Using GPAW with r2SCAN, we change the pressure for NbWMo (P3m1) until its density lies within 0.010 g/cm³ of 12.840 g/cm³. Runs can be done only at 0, 2, 4 and 6 GPa.

The run at 2 GPa comes first and returns 12.654 g/cm³.

The value so far is too low. Since pressure raises the density, the next setting is 6 GPa, which gives 12.843 g/cm³. That meets the target 12.840 g/cm³ within the tolerance. Search complete after two runs.